This section searches 12 crystals that contain titanium for a width of the top valence band of 0.66 eV, within 0.03 eV. Each candidate is calculated in turn with PBEsol in the unnamed plane-wave code.

The following table gives the volume per atom of each candidate. The values come from earlier calculations.

```
candidate         structure  volume per atom (Å³)
ZrTiO4             P2_12_12                 11.25
SrTiO3     cubic perovskite                 11.78
HfTiO4             P2_12_12                 11.15
TiO2                 rutile                 10.33
CaTiO3     cubic perovskite                 11.34
BaTiO3                 P4mm                 12.65
TiZnO3                  R3c                 10.18
TiO2                anatase                 11.31
PbTiO3     cubic perovskite                 12.04
TiAl2O5                Cmcm                 10.16
BaTiO3     cubic perovskite                 12.51
BaTiO3                  R3m                 12.69
```

For crystals that contain titanium, earlier results link volume per atom and width of the top valence band. A higher value of one mostly comes with a higher value of the other. The choice of candidates follows this. The search starts with HfTiO4. The result is 0.72 eV. The result is too high. So the search turns to a smaller volume per atom. The choice is TiO2 (rutile), at 10.33 Å³. Its result is 1.65 eV. The value for TiO2 (rutile) moved away from the target. This shows that the volume per atom is only part of the picture. The search proceeds. Because the last result is too high, the search moves to a crystal with a smaller volume per atom, namely TiAl2O5 (10.16 Å³). The result is 0.65 eV. The target of 0.66 eV is reached within the tolerance. This crystal is the answer, found after three runs.